Which of 8 crystals of space group I4/mcm has a maximum zone-centre phonon frequency without LO shift of 831.3 cm⁻¹, within a tolerance of 6.0 cm⁻¹? To answer this, the maximum zone-centre phonon frequency without LO shift of individual candidates is calculated in turn with rigid-ion Morse in LAMMPS.

Values of the volume per atom, obtained in earlier calculations, are available for all candidates and are given below.

```
candidate	volume per atom (Å³)
CaTiO3	11.283
Sr3TiO5	15.711
ZnSnO3	11.956
MgTiO3	10.596
SrSnO3	13.383
ZrZnO3	12.886
CaZrO3	13.352
MgGeO3	9.767
```

In selecting candidates, use is made of the observation, based on earlier results for crystals of space group I4/mcm, that a larger volume per atom is mostly associated with a lower maximum zone-centre phonon frequency without LO shift.

Starting with CaZrO3, the calculated maximum zone-centre phonon frequency without LO shift is 973.7 cm⁻¹. Since the result exceeds the target, the next candidate is chosen with a larger volume per atom. This is Sr3TiO5, with a volume per atom of 15.711 Å³, and its calculation yields 832.9 cm⁻¹. As this value is within the tolerance of the target, the search is concluded, and this crystal is the one sought.